A screen of crystals that contain phosphorus for a chosen shear modulus

Calculations with revPBE+D3(BJ) in CP2K, performed for one candidate at a time, were used to find which of 8 crystals that contain phosphorus has a shear modulus of 44.3 GPa, within 2.0 GPa. For each candidate, the table below lists the mean nearest-neighbour distance from earlier calculations.

```json
[
  {"candidate": "In2SbP (R3m)", "mean nearest-neighbour distance (Å)": 2.622},
  {"candidate": "AlP (rock salt)", "mean nearest-neighbour distance (Å)": 2.476},
  {"candidate": "B3SbP2 (Imm2)", "mean nearest-neighbour distance (Å)": 1.974},
  {"candidate": "Al2AsP (R3m)", "mean nearest-neighbour distance (Å)": 2.364},
  {"candidate": "SrHgPBr (Pmm2)", "mean nearest-neighbour distance (Å)": 2.770},
  {"candidate": "ZnGeP2 (I-42d)", "mean nearest-neighbour distance (Å)": 2.323},
  {"candidate": "ZnSnP2 (I-42d)", "mean nearest-neighbour distance (Å)": 2.395},
  {"candidate": "Al3As2P (P3m1)", "mean nearest-neighbour distance (Å)": 2.385}
]
```

In earlier results for crystals that contain phosphorus, those with a larger mean nearest-neighbour distance were mostly found to have a lower shear modulus, and the candidates were selected accordingly. We began with ZnSnP2, whose shear modulus comes out as 40.5 GPa. Next, Al3As2P was chosen for its smaller mean nearest-neighbour distance of 2.385 Å, since the previous value was too low. It yields 45.1 GPa. After two runs, Al3As2P gives 45.1 GPa, which meets the target of 44.3 GPa.